## Finding a crystal with a chosen heat capacity at 300 K among crystals of space group P-43m that contain selenium

Target: a heat capacity at 300 K of 23.97 J/(K·mol of atoms), within 0.10 J/(K·mol of atoms). Candidates: 14 crystals of space group P-43m that contain selenium. I calculate them one by one with PBEsol, in VASP.

The mean atomic mass of each candidate is already known:

| candidate | mean atomic mass (u) |
|---|---|
| Zn4Se3S | 66.3 |
| Zn3HgSe4 | 89.1 |
| Zn4SeS3 | 54.6 |
| Zn3BeSe4 | 65.1 |
| Hg4SeS3 | 122.2 |
| Be4TeSe3 | 50.1 |
| KNa7Se4 | 43.0 |
| Zn4Te3Se | 90.4 |
| Hg4Te3Se | 158.0 |
| MgZn3Se4 | 67.0 |
| Cu3AsSe4 | 72.7 |
| Mg4TeSe3 | 57.7 |
| ZnHg3Se4 | 122.9 |
| ZnBe3Se4 | 51.0 |

I rely on a trend seen in earlier results for crystals of space group P-43m that contain selenium: a higher mean atomic mass usually means a higher heat capacity at 300 K.

I start with Zn4Te3Se. Its heat capacity at 300 K comes out at 24.11 J/(K·mol of atoms).

That is above the target. Next is Zn3HgSe4, with a lower mean atomic mass of 89.1 u. Result: 23.94 J/(K·mol of atoms).

So this is the one, and I stop here.